Required biaxial strain in the (0001) plane for a target density in ZnS (P6_3mc)

We need the biaxial strain in the (0001) plane that brings the density of ZnS (P6_3mc) to 4.135 g/cm³, within 0.007 g/cm³. Runs are made with PET-OMat-S in UPET. The run grid is fixed at -2.25, -1.5, -0.75 and 0 %. Points between these settings cannot be run.

Run 1 at 0 % gives 4.001 g/cm³. The last result was too low. The next step follows because stretching a crystal usually lowers its density. It is -0.75 %, which gives 4.045 g/cm³. The last two points, joined by a straight line, hit the target near -2.28 %. Next run: -2.25 %. Result: 4.133 g/cm³. This falls within the tolerance, and the search is done.